For Fe (bcc), the thickness of a film with (110) faces giving a net spin moment per atom of 2.51 μB within 0.02 μB is located with PBEsol calculations in GPAW. Only 5.9, 9.9, 13.8 and 17.7 Å are supported as settings for new runs.

A first run is made at 17.7 Å, giving 2.21 μB.

A result below the target was obtained at the very first setting, which lay at one end of the range. Only one direction was therefore left open, and 13.8 Å was run next, giving 2.23 μB.

The last step went the right way but not far enough, so 9.9 Å is tried next. It gives 2.27 μB.

Not far enough yet. The next run is made further on, at 5.9 Å, and gives 2.52 μB.

This is within the tolerance, and the search ends.